The question was at which biaxial strain in the (0001) plane the mean nearest-neighbour distance of MoSiC2 (P3m1) comes to 1.9354 Å, within 0.0009 Å. We answered it with PBE calculations in VASP. Runs can be performed at -1.5, -0.75, 0, +0.75 and +1.5 %, and at no other setting.

The starting point was 0 %, which gave 1.9400 Å. So far the result is too high. It is known that stretching a crystal usually moves its atoms apart. The search therefore moves to −0.75 %. There the value is 1.9348 Å. This meets the tolerance. In total, the search required two runs. From interpolation between the runs, exactly 1.9354 Å corresponds to about −0.663 %.